## Finding the biaxial strain in the (111) plane that gives GaAs (zinc blende) the wanted volume per atom

The question is at which biaxial strain in the (111) plane the volume per atom of GaAs (zinc blende) reaches 23.59 Å³, within 0.10 Å³. I answer it with PBEsol calculations in GPAW 26.7.0. Only the following settings can be run: -3, -1.5, 0, +1.5 and +3 %.

Starting point: 0 %, with a result of 23.02 Å³.

The value so far is too low. Since stretching a crystal usually gives it more volume, I moved to +1.5 %, which gave 23.54 Å³.

This value is acceptable, and I stopped the search.